**Selecting among crystals that contain gallium by their minimum direct gap**

The question here is which of 12 crystals that contain gallium has a minimum direct gap of 0.414 eV to within 0.100 eV. We calculate the minimum direct gap candidate by candidate with LDA, using GPAW 26.7.0.

The following table collects the volume per atom for each candidate, as obtained in earlier calculations.

\begin{tabular}{lrr}
\hline
candidate & structure & volume per atom (Å³) \\
\hline
GaInP2 & R3m & 22.287 \\
GaIn3Se3S & P3m1 & 25.726 \\
AlGaO3 & R3m & 9.437 \\
Al2GaAs3 & P3m1 & 22.366 \\
ScAlGa2S6 & R3 & 18.093 \\
GaBiO3 & P6\_3/mmc & 13.202 \\
LiGaSe2 & I-42d & 22.334 \\
GaP & wurtzite & 20.064 \\
Al2GaSb2P & Imm2 & 25.182 \\
AlGaInP3 & P3m1 & 21.533 \\
Ga2O3 & R-3 & 10.192 \\
GaAgO2 & R-3m & 11.705 \\
\hline
\end{tabular}

In earlier results for crystals that contain gallium, candidates with a larger volume per atom mostly had a smaller minimum direct gap, so we let the volume per atom steer the search. We begin with AlGaO3, whose minimum direct gap comes out at 3.059 eV. To bring the result down, we pick a crystal with a larger volume per atom, namely GaIn3Se3S (25.726 Å³), and obtain 0.353 eV. This meets the target of 0.414 eV within the tolerance, so the search ends with this crystal.